Which of 9 crystals of space group P-4m2 that contain sulfur has a band gap of 0.56 eV, within 0.07 eV? I calculate the band gap with PBEsol+D3(BJ) in GPAW, one candidate at a time. The candidates and their known mean atomic mass are as follows.

```json
[
  {"candidate": "Mg2SeS", "mean atomic mass (u)": 39.9},
  {"candidate": "Hg2SeS", "mean atomic mass (u)": 128.1},
  {"candidate": "CdHgS2", "mean atomic mass (u)": 94.3},
  {"candidate": "Zn2SeS", "mean atomic mass (u)": 60.4},
  {"candidate": "Cd2SeS", "mean atomic mass (u)": 84.0},
  {"candidate": "TlCuS2", "mean atomic mass (u)": 83.0},
  {"candidate": "ZnHgS2", "mean atomic mass (u)": 82.5},
  {"candidate": "MgHgS2", "mean atomic mass (u)": 72.3},
  {"candidate": "ZnCuS2", "mean atomic mass (u)": 48.3}
]
```

In earlier results for crystals of space group P-4m2 that contain sulfur, the band gap mostly went down when the mean atomic mass went up. This guides the search.

The first candidate is TlCuS2, with a band gap of 0.00 eV.

The result is below the target. Next is MgHgS2, with a lower mean atomic mass of 72.3 u, which gives 1.19 eV.

From the last two results, a linear estimate puts the target at a mean atomic mass of about 78.0 u. Among the remaining crystals, ZnHgS2 is closest with 82.5 u. It gives 0.57 eV.

That matches the target of 0.56 eV within the tolerance, and I stop after three runs.